We require a crystal, from 13 crystals that contain aluminium, whose minimum direct gap is 1.112 eV (tolerance 0.090 eV). Each candidate is calculated in turn with VASP 6.6.1 at the PBEsol level.

Earlier calculations give the following values of volume per atom for the candidates.

| candidate | volume per atom (Å³) |
|---|---|
| Al5B2Sb2As5 (R3m) | 21.53 |
| Al3GaH12 (R-3m) | 11.64 |
| Ga3AlAs4 (Pmm2) | 22.75 |
| ScAlO3 (I4/mcm) | 9.33 |
| Al2InN3 (I4/mmm) | 9.96 |
| Al3In2B3N8 (Pm) | 9.65 |
| YAlGa2N4 (R3m) | 10.35 |
| Al3In5N8 (P1) | 13.38 |
| InAlN2 (P-4m2) | 12.77 |
| AlGaS3 (Cc) | 21.26 |
| Al2InAs2P (I-4m2) | 23.64 |
| ScAl3B2N6 (P1) | 9.16 |
| ScAl3Ga4N8 (Pm) | 11.37 |

For crystals that contain aluminium, previous results indicate that the minimum direct gap is mostly smaller where the volume per atom is larger. The choice of the next candidate follows this trend.

The first candidate is Al3GaH12, with a minimum direct gap of 3.054 eV. Since the value is too high, the search moves to a larger volume per atom and takes Al2InAs2P (23.64 Å³), which yields 1.179 eV. This crystal fits the target, and the search stops here.